We want the share of Se replaced by Te that brings the density of MgZnSe2 (P3m1) to 4.64 g/cm³, with a tolerance of 0.02 g/cm³. To find it, we run calculations with PET-OMat-S+D3(BJ) in UPET at several settings. For this exercise, a calculation can be done at 0, 12.5, 62.5, 87.5 and 100 %, but not in between or beyond these values.

At 62.5 %, the first calculation gives 4.55 g/cm³. The result falls short, and we do not yet know which way to move. Trying 12.5 % gives 4.31 g/cm³.

The last two runs define a straight line that meets the target at around 81 %. At 87.5 %, the closest setting, we get 4.63 g/cm³. The result falls within the tolerance, so the search is finished after three runs.